Matching a target shear modulus within crystals of three elements

Which of 10 crystals of three elements has a shear modulus of 45.3 GPa, within 3.0 GPa? Runs with PBEsol+D3(BJ)-ATM in the unnamed code test one candidate at a time. Known values of mean nearest-neighbour distance from earlier calculations are given in the table for each candidate.

| candidate | structure | mean nearest-neighbour distance (Å) |
|---|---|---|
| Al3AsP2 | P3m1 | 2.3645 |
| Zn3HgTe4 | P-43m | 2.6281 |
| HgZnTe2 | P-4m2 | 2.6545 |
| YAlO3 | Imma | 1.9440 |
| CaMg2Sb2 | P-3m1 | 2.8804 |
| NaMgAs | P4/nmm | 2.7353 |
| CaMg2Bi2 | P-3m1 | 2.9487 |
| ZrGeO4 | I-4m2 | 1.9239 |
| NaMgP | P4/nmm | 2.6547 |
| YAlO3 | cubic perovskite | 1.9799 |

Among crystals of three elements, a larger mean nearest-neighbour distance mostly goes with a lower shear modulus, according to earlier results. We use this to choose the next candidate.

CaMg2Sb2 is calculated first. The shear modulus is 30.1 GPa. Below the target. Next candidate: NaMgAs, with a smaller mean nearest-neighbour distance of 2.7353 Å. Result: 23.6 GPa. NaMgAs moved the value away from the target, against the rule of thumb. The mean nearest-neighbour distance alone does not decide the result. The search continues. Since the value lies below the target, we move to a smaller mean nearest-neighbour distance and take HgZnTe2, at 2.6545 Å. It yields 17.9 GPa. This step went away from the target, although the rule of thumb said otherwise. So the mean nearest-neighbour distance does not explain everything. HgZnTe2 is set aside, and the search continues. To bring the value up, the next crystal needed a smaller mean nearest-neighbour distance. I took Al3AsP2, with 2.3645 Å, and the result was 43.6 GPa. It meets the target of 45.3 GPa within the tolerance. The search stops after four runs.